## Matching a wanted Debye temperature within crystals of space group Im-3m

Among 12 crystals of space group Im-3m, we seek one whose Debye temperature equals 382.2 K within 10.0 K, evaluating the candidates one after another with MACE-MPA-0 in MACE 0.3.16. The mean nearest-neighbour distance of each candidate is known from earlier calculations and is listed in the following table.

| candidate | mean nearest-neighbour distance (Å) |
|---|---|
| V7Cu | 2.57 |
| Ba3SrHf4O12 | 2.27 |
| Ca12Si3SnO4 | 2.59 |
| Al12Ag3Au | 2.86 |
| CoW7 | 2.72 |
| Ca3Au8 | 2.88 |
| ZnNi12Ge3 | 2.52 |
| Al5Co3 | 2.53 |
| Hf4Ni7Ge6 | 2.53 |
| Ti12Al3InN4 | 2.24 |
| Ti3AlCo4 | 2.55 |
| Ga4CoIr3 | 2.62 |

Previous results for crystals of space group Im-3m suggest that their Debye temperature mostly falls as the mean nearest-neighbour distance rises, being lower where the mean nearest-neighbour distance is larger. This relation guided which candidates were tried.

We begin with Ti3AlCo4, which gives 433.3 K. With the result too high, the search moves to Ga4CoIr3, whose mean nearest-neighbour distance of 2.62 Å is larger, and obtains 265.6 K. A straight line through the last two results puts the target at a mean nearest-neighbour distance of about 2.57 Å. Of the remaining candidates, V7Cu comes closest (2.57 Å), and it gives 390.9 K. That places it within the tolerance, and the search concludes after three runs.